The aim is to find, among 11 crystals that contain sodium, one whose mean nearest-neighbour distance equals 2.817 Å within 0.040 Å. Candidates are calculated one at a time with PET-OMAD-S, using UPET. Below, each candidate is listed with its known mean atomic mass.

<table>
<tr><th>candidate</th><th>structure</th><th>mean atomic mass (u)</th></tr>
<tr><td>NaLi3S2</td><td>Pn-3m</td><td>18.0</td></tr>
<tr><td>NaLuC4</td><td>Cm</td><td>41.0</td></tr>
<tr><td>NaPN2</td><td>I-42d</td><td>20.5</td></tr>
<tr><td>K2NaScF6</td><td>Fm-3m</td><td>26.0</td></tr>
<tr><td>NaLi3O2</td><td>Pn-3m</td><td>12.6</td></tr>
<tr><td>Na2Pd3Se4</td><td>Fddd</td><td>75.7</td></tr>
<tr><td>Na2Ag2SeS</td><td>P4mm</td><td>62.1</td></tr>
<tr><td>Na2Nb3TeS6</td><td>P-62m</td><td>53.7</td></tr>
<tr><td>NaNbO3</td><td>R3m</td><td>32.8</td></tr>
<tr><td>Na2HgSn</td><td>F-43m</td><td>91.3</td></tr>
<tr><td>Cs2NaScCl6</td><td>Fm-3m</td><td>54.6</td></tr>
</table>

Among crystals that contain sodium, a higher mean atomic mass mostly goes with a larger mean nearest-neighbour distance, according to earlier results. The search uses this trend.

For NaLi3O2, the first candidate, the mean nearest-neighbour distance comes out as 2.130 Å. This is below the target, so a crystal with a higher mean atomic mass is next: Na2Nb3TeS6, with 53.7 u. It gives 2.523 Å. From the last two results, a linear estimate suggests a mean atomic mass of about 84.4 u. Among the remaining crystals, Na2HgSn (91.3 u) is closest, and its value is 3.119 Å. Linear estimation from the last two results points to a mean atomic mass of about 72.2 u. We take Na2Pd3Se4, whose mean atomic mass of 75.7 u is the closest available, and obtain 2.597 Å. No untried candidate has a mean atomic mass in the interval from 75.7 u to 91.3 u, which is where the results and the search rule locate the wanted crystal. The search therefore stops here. The nearest result was that of Na2Pd3Se4, 2.597 Å.